Which crystal fits? A target maximum zone-centre phonon frequency without LO shift among crystals that contain silver

The task is to find a crystal among 8 crystals that contain silver whose maximum zone-centre phonon frequency without LO shift is 226.64 cm⁻¹. A deviation of 30.00 cm⁻¹ is allowed. We calculate one candidate after another with PBE in the unnamed plane-wave code.

The mean nearest-neighbour distance of each candidate was calculated earlier. The next table gives these values.

| candidate | mean nearest-neighbour distance (Å) |
|---|---|
| AlGaAg2S4 (I-4) | 2.36 |
| ZnAg2SnS4 (I-42m) | 2.44 |
| Ag2SiO3 (Cmcm) | 1.82 |
| Ag4GeCS6 (Cm) | 2.13 |
| LiAgH2 (Pmn2_1) | 1.86 |
| RbYAg8 (C2/m) | 2.89 |
| ZnAgPt2 (P4/mmm) | 2.71 |
| InAgO (Cmme) | 2.17 |

Earlier results for crystals that contain silver show a trend. Those with a larger mean nearest-neighbour distance mostly have a lower maximum zone-centre phonon frequency without LO shift. We use this to choose the next candidate. We begin with AlGaAg2S4, which gives 410.14 cm⁻¹. Too high. We move to a larger mean nearest-neighbour distance and choose ZnAg2SnS4 (2.44 Å). The result is 315.14 cm⁻¹. This is too high. So we pick a crystal with a larger mean nearest-neighbour distance: ZnAgPt2, with 2.71 Å. It gives 205.67 cm⁻¹. The result is close enough to the target. This crystal is the answer.